## A search of crystals that contain germanium for a prescribed volume per atom

The question is which of 11 crystals that contain germanium has a volume per atom of 11.412 Å³, within 0.600 Å³. The volume per atom is calculated for one candidate at a time with PBEsol in the unnamed code.

For all candidates the mean atomic mass is available in advance. It is listed below.

```
candidate   structure  mean atomic mass (u)
Ge2SnTe2Se         P1                   100
Zn2SiGeSb4        I-4                    90
Ge5SnN8            Pm                    42
V2CoRhGe2      Pmn2_1                    68
Ni5PdSi5Ge       Pmm2                    51
GeSnPb2Se4     P4/mmm                   115
TaVGe          I4/mmm                   102
Ge2PbTe2Se         P1                   114
Ge4SeS3          R-3m                    58
SrAlGe          P-6m2                    62
Sr2RuGeO6        I4/m                    44
```

Within crystals that contain germanium, those with a higher mean atomic mass have in earlier results mostly shown a larger volume per atom. The next candidate is chosen with this in mind. For Ni5PdSi5Ge, the first candidate, the calculation gives 12.036 Å³. Since the value is too high, the search moves to a lower mean atomic mass and takes Sr2RuGeO6 (44 u), which yields 11.528 Å³. The crystal sought has thereby been found, after two runs in total.